### Finding the biaxial strain in the (001) plane that gives CsPbF3 (cubic perovskite) a desired volume per atom

At which biaxial strain in the (001) plane does the volume per atom of CsPbF3 (cubic perovskite) come to 22.669 Å³, within a tolerance of 0.050 Å³? To answer this, a series of PBE+D3 calculations was run in CP2K. Calculations are available only at -1.5, -0.75, 0, +0.75 and +1.5 %, so the answer can be given only in terms of these settings.

A first calculation at 0 % gives a value of 23.215 Å³. The present value is too high. Given that stretching a crystal usually gives it more volume, the appropriate step is towards -0.75 %, and the run at that setting returned 22.946 Å³. From a straight line through the last two results, the target should be reached at about -1.52 %, and the run at the nearest available setting, -1.5 %, yields 22.681 Å³. No further calculation is required, as this result already lies within the tolerance.

The complete sequence of runs set out above is given in the table below, from the first calculation to the last.

| strain (%) | volume per atom (Å³) |
|---|---|
| 0 | 23.215 |
| -0.75 | 22.946 |
| -1.5 | 22.681 |